We want to find, among 12 crystals that contain rhodium, a crystal with a mean nearest-neighbour distance of 2.348 Å, allowing 0.030 Å either way. The mean nearest-neighbour distance is calculated for one candidate after another with MACE-MPA-0 in MACE. The table below gives the mean atomic mass of each candidate, which we know beforehand.

```
candidate,structure,mean atomic mass (u)
Sc3RhC4,Immm,35.73
PtRh5B6,R32,64.54
GdRh3B,Pm-3m,95.36
Cu3RhN,Pm-3m,61.51
CoRhAs,Pnma,78.92
RhTe,NiAs type,115.25
Al3Rh,P4/mmm,45.96
FeNi2Rh,Pmm2,69.04
LaInRh2Sb,I4mm,116.26
CuRh2Sn,Heusler,97.02
Fe2CoRh,Heusler,68.38
Sr4RhSbO8,C2/m,50.22
```

Among crystals that contain rhodium, earlier results show that the mean nearest-neighbour distance is mostly larger when the mean atomic mass is higher. This guides our choice of candidate.

We start with PtRh5B6. The calculation gives 2.104 Å.

Since the value falls short, we look for a higher mean atomic mass. CoRhAs has 78.92 u, and its result is 2.345 Å.

This lies within the tolerance, so the search ends with this crystal.